This section determines, by rev-vdW-DF2 calculations in VASP 6.6.1, the pressure that brings the mean nearest-neighbour distance of AlGaBN3 (Cm) to 1.683 Å with a tolerance of 0.002 Å. It should be borne in mind that the workflow permits runs at 0, 4, 8 and 16 GPa alone.

At 0 GPa, the starting point, the result is 1.717 Å. It is known that pressure usually brings the atoms closer together. With the present value too high, the search therefore moves to 4 GPa, which returns 1.708 Å.

On a linear estimate from the two most recent runs, the target lies near 15.1 GPa. A run at 16 GPa, the nearest available setting, gives 1.683 Å. With this the target of 1.683 Å is met to within tolerance, and no further runs are needed.